## Searching crystals of space group R3m that contain phosphorus for a target effective electron mass

Among 13 crystals of space group R3m that contain phosphorus, one with an effective electron mass of 0.35 mₑ (tolerance 0.01 mₑ) is sought. Each candidate is calculated in turn with PBEsol in the unnamed code.

The table lists the minimum direct gap of every candidate, as known from earlier calculations.

| candidate | minimum direct gap (eV) |
|---|---|
| AlGaSbP | 0.4 |
| Al7As6P | 2.0 |
| AlGa2In2P5 | 0.9 |
| K4CdAsP | 0.8 |
| Ga5As3P2 | 0.8 |
| Al2Ga3P5 | 1.8 |
| Al7As5P2 | 2.1 |
| Al5Sb3P2 | 0.3 |
| Rb4CdAsP | 0.8 |
| Al4GaP5 | 2.1 |
| Al3GaInP5 | 1.3 |
| AlIn4P5 | 0.9 |
| GaIn6P7 | 0.5 |

Earlier results for crystals of space group R3m that contain phosphorus show that those with a larger minimum direct gap mostly have a larger effective electron mass. This guides the choice.

The first run, for K4CdAsP, gives 0.25 mₑ. Below the target, so a larger minimum direct gap is needed: Al3GaInP5, at 1.3 eV, gives 0.35 mₑ. This crystal is therefore the answer, found after two runs.